Using PBE in CP2K, we calculated the ionisation energy of one candidate at a time, looking among 13 films with (11-20) faces for a value of 4.738 eV within 0.080 eV. The calculations started from structures that had been relaxed with PBEsol.

Earlier calculations had given the band gap for every candidate. These values are collected in the following table.

| candidate | crystal structure | film | band gap (eV) |
|---|---|---|---|
| Ge3C(11-20) | P3m1 | 3.6 Å | 0.4 |
| TaGe2Sb(11-20) | R3m | 3.7 Å | 0.5 |
| AlAgS2(11-20) | P3m1 | 5.2 Å | 0.9 |
| In3AsP2(11-20) | P3m1 | 6.3 Å | 0.6 |
| ScAlGaN3(11-20) | P3m1 | 4.8 Å | 1.4 |
| GaAlP2(11-20) | R3m | 3.9 Å | 2.1 |
| Na2TaNbO6(11-20) | R-3 | 8.2 Å | 2.6 |
| Cd5Te2SeS2(11-20) | R3m | 8.7 Å | 1.4 |
| ZnSiN2(11-20) | R3m | 4.6 Å | 1.1 |
| La2ScAlO6(11-20) | R-3 | 8.3 Å | 3.6 |
| CaHfO2F2(11-20) | R3m | 3.7 Å | 4.3 |
| LiTaO3(11-20) | R3c | 10.3 Å | 3.5 |
| La2SeO2(11-20) | P-3m1 | 8.1 Å | 2.2 |

The choice was guided by earlier results for films with (11-20) faces: among them, a larger band gap mostly came with a higher ionisation energy.

A first run was made for LiTaO3(11-20), giving 6.896 eV.

Being too high, the result led to the choice of Ge3C(11-20), a crystal with a smaller band gap of 0.4 eV, which yielded 4.629 eV.

According to a straight line through the two latest points, the target corresponded to a band gap near 0.5 eV. We chose TaGe2Sb(11-20), whose band gap of 0.5 eV came closest, and obtained 4.838 eV.

After three runs, the search was stopped. The results gathered and the guiding rule placed the band gap of the wanted crystal between 0.4 eV and 0.5 eV, but no remaining candidate had a value there. Of the crystals computed, TaGe2Sb(11-20) came closest, with 4.838 eV.